# Finding the biaxial strain in the (001) plane at which Ba2HfTiO6 (Pmm2) reaches a target mean nearest-neighbour distance

For Ba2HfTiO6 (Pmm2), which biaxial strain in the (001) plane brings the mean nearest-neighbour distance to 2.1241 Å? We accept a result within 0.0020 Å. Calculations are done with PBEsol, using Quantum ESPRESSO. The setting is limited to a fixed set. It can take -2, -1, 0, +1 and +2 %, and nothing in between.

We start at 0 %. The result is 2.1343 Å. We try −2 % next, because the value is too high and stretching a crystal usually moves its atoms apart. The run gives 2.1105 Å. From the last two runs, a linear estimate gives about −0.9 %. The closest setting we can use is −1 %. This gives 2.1246 Å. The result lies within the tolerance, so the search is over.